**Screening crystals that contain tin for a chosen Young's modulus**

Our goal is a crystal with a Young's modulus of 243.12 GPa, allowing 9.00 GPa either way. There are 14 crystals that contain tin to choose from, and each calculation, done with PBEsol in CP2K, covers one of them. Earlier calculations give the mean nearest-neighbour distance for each candidate, as listed here.

```
candidate	mean nearest-neighbour distance (Å)
HfSnO4 (Cmmm)	2.074
AuPd2Sn (P4/mmm)	2.856
SnC (zinc blende)	2.211
Zn2GeSnO6 (R3)	1.971
AuSn (CsCl type)	3.051
AgSn2 (fluorite)	2.935
LiCo2Sn (Heusler)	2.563
Al3Ni4Sn (Im-3m)	2.558
TiSnS4 (Imma)	2.466
GeSnC6 (P-42m)	1.769
Ba2ZrSnO6 (P4/mmm)	2.267
ZnSnO3 (R32)	2.048
AuSn (Cmmm)	3.039
GeSnS2 (P4/mmm)	2.806
```

Earlier results for crystals that contain tin show that those with a larger mean nearest-neighbour distance mostly have a lower Young's modulus. We use this to guide the choice. We start with AuSn (Cmmm), which gives 23.75 GPa. Being below the target, the result points to a smaller mean nearest-neighbour distance. For SnC (mean nearest-neighbour distance 2.211 Å), the calculation gave 209.66 GPa. From the last two results, a straight line points to a mean nearest-neighbour distance of about 2.062 Å. Among those left, HfSnO4 is closest with 2.074 Å. The calculation gives 241.77 GPa. This crystal meets the target, and we have found it after three runs.